**Search over strain along [001] under uniaxial stress for a target mean nearest-neighbour distance in Si7Ge3Sn2 (Cm)**

The question here is at which strain along [001] under uniaxial stress the mean nearest-neighbour distance of Si7Ge3Sn2 (Cm) reaches 2.4355 Å, within 0.0010 Å. We answer it with calculations using r2SCAN in VASP 6.6.1. Keep in mind that runs exist for -1.5, 0, +1.5 and +3 % only.

A first calculation at 0 % yields 2.4201 Å. The value so far is too low. Since stretching a crystal usually moves its atoms apart, the next run moves to +1.5 %, which gives 2.4284 Å. The last two runs, joined by a straight line, point to about +2.8 %. The nearest available setting is +3 %. It gives 2.4352 Å. That is close enough to the target of 2.4355 Å, and the search ends after three runs.

For reference, all of these runs are collected in the following table, in the order they were carried out.

| strain (%) | mean nearest-neighbour distance (Å) |
|---|---|
| 0 | 2.4201 |
| 1.5 | 2.4284 |
| 3 | 2.4352 |